## Finding a target Debye temperature among crystals of the Cu3Au type

I looked among 12 crystals of the Cu3Au type for a Debye temperature of 358 K, within 10 K. The Debye temperature was calculated for one candidate after another, with PBEsol in GPAW.

The table below lists the volume per atom of each candidate, taken from earlier calculations.

| candidate | volume per atom (Å³) |
|---|---|
| HfAl3 | 16.7 |
| HfZn3 | 15.7 |
| YIn3 | 23.6 |
| NbRh3 | 14.3 |
| Pd3Pt | 14.7 |
| CdPt3 | 15.7 |
| NbIr3 | 14.6 |
| NbCo3 | 11.6 |
| LaGe3 | 21.0 |
| Ni3Ge | 11.0 |
| Fe3Au | 12.9 |
| HfCo3 | 12.5 |

For crystals of the Cu3Au type, earlier results indicate that a larger volume per atom mostly goes with a smaller value of Debye temperature, and I chose the candidates with this in mind. My first calculation was for HfCo3. The result is 387 K. Since the result is too high, the next candidate has a larger volume per atom. I chose Fe3Au (12.9 Å³), which gives 352 K. I therefore take this crystal as the answer to the search, after two runs in total.